The band gap of LiInO2 (I4_1/amd) as a function of the strain along [001] under uniaxial stress

This part of the report searches for the strain along [001] under uniaxial stress that gives LiInO2 (I4_1/amd) a band gap of 1.79 eV, within 0.01 eV, based on calculations with PBE in SIESTA. Only the settings -2, -1, 0, +1 and +2 % were available for the runs.

The search begins at +1 %, where the result is 1.71 eV. Since the value is too low and a single run cannot tell which direction to move in, a second run at +2 % was needed, and it gives 1.67 eV.

A linear estimate from the last two runs puts the target near −1.0 %, so I chose the nearest available setting, −1 %, where the result is 1.76 eV. The last two runs give a straight line that meets the target at roughly −2.0 %, and the run at the closest available setting, −2 %, gives 1.79 eV. This is close enough to the target of 1.79 eV, so the search ended after four runs.

The following table brings together each of these runs, listed in the order they were done.

```
strain (%)  band gap (eV)
1                    1.71
2                    1.67
−1                   1.76
−2                   1.79
```